To find which of 12 crystals that contain tellurium had a mean nearest-neighbour distance of 2.7473 Å (tolerance 0.0300 Å), I calculated the mean nearest-neighbour distance candidate by candidate using UPET 0.3.1 with PET-OMat-S.

I already had the mean atomic mass for all candidates:

```
candidate,mean atomic mass (u)
Sn4TeSe3 (Cmmm),105
AlGaInTe3 (C2/m),99
Ba2FeTeO6 (Fm-3m),55
LiGaTe2 (I-42d),83
Ti2TeS2 (I4_1md),57
GaCuHg2Te4 (I-4),131
PtTeS (Cm),118
CrCuTe2 (P-3m1),93
GaGe2SbTe5 (Cm),108
Sr2CaTeO6 (C2/m),44
Mn3CoTe4 (P-3m1),92
Cd4TeSeS2 (P3m1),90
```

I relied on a trend seen in earlier results for crystals that contain tellurium: a higher mean atomic mass mostly came with a larger mean nearest-neighbour distance.

First I calculated Cd4TeSeS2. Its mean nearest-neighbour distance was 2.6255 Å. The result fell short, so the next pick was AlGaInTe3, which has a higher mean atomic mass (99 u). That gave 2.9224 Å. A linear estimate from the previous two results put the target at a mean atomic mass near 94 u. Next was CrCuTe2, whose mean atomic mass of 93 u was the closest left, and it came out at 2.7839 Å. The last two points, on a straight line, pointed to a mean atomic mass of about 91 u. Among the remaining crystals, Mn3CoTe4 with 92 u was closest. It gave 2.7588 Å. Since that was close enough to 2.7473 Å, this crystal was the one sought.